### Looking through crystals of four elements for a set value of volume per atom

We are looking for a crystal with a volume per atom of 13.9 Å³, give or take 0.5 Å³, among 15 crystals of four elements. Each candidate is calculated in turn with PBE, using Quantum ESPRESSO. For guidance, the known mean atomic mass of each candidate:

| candidate | structure | mean atomic mass (u) |
|---|---|---|
| Hg2Pb3Se2S3 | R3m | 127.7 |
| CaFeCoBi2 | I-4m2 | 114.6 |
| Al2B3PN4 | Imm2 | 17.3 |
| Ga4Sb2AsP | P-4m2 | 78.5 |
| HfCd2PbO6 | I4/m | 70.7 |
| NaRu2BiO6 | P4/mmm | 53.0 |
| BaCaTi2O6 | P4/mmm | 36.9 |
| YSc2InN4 | I-4m2 | 43.7 |
| YSc2InN4 | P2/m | 43.7 |
| ZnGeSn2O4 | Cm | 54.9 |
| ZnCdSeS | R3m | 72.2 |
| ZrHf2CN2 | Imm2 | 81.4 |
| Sr2CuWSe6 | Fm-3m | 89.6 |
| YGaInN3 | Cc | 52.6 |
| TiTaAlC | R3m | 67.0 |

For crystals of four elements, earlier data show a larger volume per atom mostly accompanying a higher mean atomic mass. That trend informs which candidate comes next. The calculation for Ga4Sb2AsP, the first candidate, gives 25.9 Å³. Above target, hence a candidate with a lower mean atomic mass: Al2B3PN4, with 17.3 u, giving 8.9 Å³. On a straight line through the last two results, the target would lie at a mean atomic mass of roughly 35.3 u. Among the remaining candidates BaCaTi2O6 comes closest, with 36.9 u. It gives 12.3 Å³. As the result is below the target, the next candidate should have a higher mean atomic mass. YSc2InN4 (P2/m), at 43.7 u, comes out at 12.7 Å³. By a linear estimate the target sits at a mean atomic mass of about 64.1 u, so the next candidate is TiTaAlC, with 67.0 u, the nearest of those left. Result: 14.3 Å³. This crystal meets the target of 13.9 Å³, so no further candidates need checking.